The target is a density of 8.63 g/cm³, with a tolerance of 0.08 g/cm³, among 11 crystals that contain molybdenum. Each candidate is calculated separately with rev-vdW-DF2 in VASP.

The following list gives the mean atomic mass of each candidate, known in advance.

\begin{tabular}{lrr}
\hline
candidate & structure & mean atomic mass (u) \\
\hline
VMo3SeS7 & P3m1 & 53.52 \\
ReMoTe4 & C2/m & 132.09 \\
WMo3O8 & Pmm2 & 49.97 \\
Mo2Te3Se & P2\_1/m & 108.95 \\
WMoTe2S2 & P-6m2 & 99.85 \\
ReMo3Se3S5 & Pm & 72.61 \\
Ti2VMoSe8 & P2/m & 72.87 \\
Re2Mo2SeS7 & P3m1 & 72.31 \\
WMo3Te7S & Pm & 116.41 \\
TiPtMoSe6 & R3 & 90.30 \\
Mo4Se3S5 & P3m1 & 65.08 \\
\hline
\end{tabular}

Among crystals that contain molybdenum, a higher mean atomic mass has mostly gone with a higher density in earlier results, so the next candidate is chosen accordingly.

1. I started with Ti2VMoSe8 and got a density of 5.88 g/cm³.
2. That is too low, so the next pick has a higher mean atomic mass: ReMoTe4, with 132.09 u. It gives 8.62 g/cm³.

That is within the tolerance, so this crystal is the one being looked for.